Matching a required volume per atom among crystals of two elements

Among 9 crystals of two elements, one with a volume per atom of 18.66 Å³ to within 0.70 Å³ is sought. Each candidate in turn is calculated with revTPSS in VASP. For all candidates, the mean atomic mass is known beforehand. It is listed below.

| candidate | structure | mean atomic mass (u) |
|---|---|---|
| InAs | wurtzite | 94.9 |
| YTe | rock salt | 108.3 |
| GaAs | wurtzite | 72.3 |
| Mg3Sb2 | P-3m1 | 63.3 |
| GaSb | zinc blende | 95.7 |
| NiP | zinc blende | 44.8 |
| CuO | P4/mmm | 39.8 |
| ScCu | rock salt | 54.3 |
| GaN | wurtzite | 41.9 |

Since earlier results for crystals of two elements mostly pair a higher mean atomic mass with a larger volume per atom, the candidates are chosen accordingly. For GaSb, the first candidate, the calculated volume per atom is 28.62 Å³. Too high a result calls for a lower mean atomic mass. The choice falls on Mg3Sb2, whose mean atomic mass is 63.3 u, and it gives 26.34 Å³. The result is too high. The next candidate therefore has a lower mean atomic mass: CuO, at 39.8 u, which gives 11.03 Å³. By a linear estimate, a mean atomic mass of about 51.5 u should meet the target. Among the remaining crystals, ScCu lies nearest with 54.3 u. Its result is 18.76 Å³. It is thus the crystal that was looked for.